This search looks through 9 films with (11-20) faces for a maximum atomic spin moment of 2.84 μB, within 0.07 μB. I ran PBEsol calculations in Quantum ESPRESSO for one candidate after another. From earlier calculations I already have the mean nearest-neighbour distance for every candidate, as shown in the following table.

| candidate | crystal structure | film | mean nearest-neighbour distance (Å) |
|---|---|---|---|
| ZnCoSO(11-20) | P3m1 | 3.4 Å | 1.938 |
| CrMo3C2N2(11-20) | P-3m1 | 4.2 Å | 2.010 |
| FeCu(11-20) | R-3m | 4.9 Å | 2.378 |
| CrN(11-20) | P6_3/mmc | 5.3 Å | 1.884 |
| CoPd(11-20) | R-3m | 5.3 Å | 2.434 |
| MnCoGe(11-20) | P6_3/mmc | 8.0 Å | 2.386 |
| CoNi(11-20) | WC type | 7.3 Å | 2.370 |
| TiCrSb2(11-20) | P-3m1 | 8.1 Å | 2.680 |
| FeTe(11-20) | NiAs type | 4.0 Å | 2.575 |

I guide the choice by a trend seen in earlier results for films with (11-20) faces: those with a larger mean nearest-neighbour distance mostly have a larger maximum atomic spin moment.

I started with TiCrSb2(11-20) and obtained 3.14 μB. Since the value exceeds the target, I took FeTe(11-20), whose mean nearest-neighbour distance is smaller at 2.575 Å. The result was 2.85 μB. With this result inside the tolerance, I have found the crystal, after two runs.